Finding the biaxial strain in the (111) plane at which Cs4SeS4 (P-43m) reaches a target electronic permittivity

At what biaxial strain in the (111) plane does Cs4SeS4 (P-43m) reach an electronic permittivity of 4.28, within 0.01? Calculations with PBEsol in VASP can answer that, as follows. The set of settings is fixed at 0, +1.5, +3 and +4.5 %, and runs outside that set are not possible.

At 0 % the result is 4.40. The first run used a setting at one end of the range, and its value came out too high. That leaves only the settings on one side, so the next run uses +3 %. It gives 4.29. This result is close enough to 4.28, and the search ends after two runs.